Search of crystals of space group P-6m2 for a given Fermi velocity

Which of 10 crystals of space group P-6m2 has a Fermi velocity of 7.2 ×10⁵ m/s, within 0.2 ×10⁵ m/s? The Fermi velocity is calculated with WC in GPAW 26.7.0, one candidate at a time.

Already known for all candidates is the mean atomic mass:

```json
[
  {"candidate": "HfWC2", "mean atomic mass (u)": 96.6},
  {"candidate": "Au3Pd", "mean atomic mass (u)": 174.3},
  {"candidate": "Ag3Pd", "mean atomic mass (u)": 107.5},
  {"candidate": "Zn2TeSe", "mean atomic mass (u)": 84.3},
  {"candidate": "TaZnN2", "mean atomic mass (u)": 68.6},
  {"candidate": "LaZnAl", "mean atomic mass (u)": 77.1},
  {"candidate": "Zn3Pd", "mean atomic mass (u)": 75.6},
  {"candidate": "TaMnN2", "mean atomic mass (u)": 66.0},
  {"candidate": "BaAlGe", "mean atomic mass (u)": 79.0},
  {"candidate": "LaAlGa", "mean atomic mass (u)": 78.5}
]
```

Among crystals of space group P-6m2, those with a higher mean atomic mass have mostly had a higher Fermi velocity in earlier results, and the choice of candidates follows this.

1. Starting with Au3Pd gives 8.0 ×10⁵ m/s.
2. To bring the value down, HfWC2 with a lower mean atomic mass (96.6 u) is calculated next: 7.1 ×10⁵ m/s.

With the result inside the tolerance of the target, this crystal is the one sought. The search took two runs.